## What pressure gives ScAuGe (P6_3mc) the mean nearest-neighbour distance we want?

The question here is which pressure brings the mean nearest-neighbour distance of ScAuGe (P6_3mc) to 2.6127 Å, within 0.0050 Å. We answer it with PBEsol calculations in the unnamed plane-wave code. The possible settings are 0, 2.5, 5 and 10 GPa. Runs at other values are not an option.

We start at 2.5 GPa and get 2.6431 Å.

With the current value too high, we can use a simple physical fact. Pressure usually brings the atoms closer together. Following this, the search moves to 10 GPa and obtains 2.6026 Å.

The target sits between what 2.5 GPa and 10 GPa gave, so the next run goes in between, at 5 GPa, and yields 2.6285 Å.

The search ends without a match. Settings 5 GPa and 10 GPa sit next to each other and bracket the target of 2.6127 Å, but both results miss it by more than the tolerance. Of the two, 10 GPa comes closer, with 2.6026 Å. Drawing a straight line between them puts the target at roughly 8.1 GPa.